# Worked example: which biaxial strain in the (110) plane yields the wanted in-plane stress for LaRhGe3 (I4mm)

Exercise: find the biaxial strain in the (110) plane for which the in-plane stress of LaRhGe3 (I4mm) equals 2.542 GPa to within 0.500 GPa. We use r2SCAN, as implemented in VASP. Runs are possible only at the settings -3, -1.5, +1.5 and +3 %.

At +3 %, the calculation gives 5.083 GPa.
We have a value that is too high. It is known that more stretching needs more tensile stress. That points the search toward +1.5 %. With +1.5 % we obtain 2.677 GPa.
The tolerance is met. The search took two runs.